The aim is to find the biaxial strain in the (001) plane at which the density of HfSn3Se8 (I-42m) reaches 6.464 g/cm³, to within 0.007 g/cm³. This is determined from calculations with PET-OMAD-S in UPET. Results can only be obtained for -1.5, -0.75, 0, +0.75 and +1.5 %.

The initial calculation, at 0 %, returns 6.498 g/cm³.

At this stage the result is too high. It is known that stretching a crystal usually lowers its density, so the search moved to +0.75 %, which gave 6.461 g/cm³.

As this is within the tolerance around the target, the search ends.